At which biaxial strain in its plane does the band gap of WMoSe4 (single layer) come to 1.49 eV, to within 0.02 eV? This question is addressed through LDA calculations carried out in VASP. It should be noted that results can be obtained only at 0, +1.5, +3 and +4.5 %.

The initial run was made at 0 % and produced 1.57 eV.

The first run used the setting at one end of the range, and its value came out too high. That leaves only the settings on one side, so +1.5 % is tried next. It gives 1.48 eV. The search is therefore complete, having required two runs in total.